We seek the pressure at which LaYO3 (P3m1) has a band gap of 4.133 eV, to within 0.005 eV, and we use PBE in Quantum ESPRESSO 7.5 to find it. The setting must come from the list 0, 5, 10 and 20 GPa, as these are the only values at which a run is possible.

The search opens with a run at 0 GPa. It yields 4.042 eV.

An extreme setting starts the search, and its result falls short of the target. This leaves candidates on one side only. Among them, 5 GPa comes next and gives 4.096 eV.

From a linear estimate through the last two points, the target lies at about 8.4 GPa. At 10 GPa, the closest available setting, the calculation gives 4.136 eV.

The value falls within the tolerance, which concludes the search.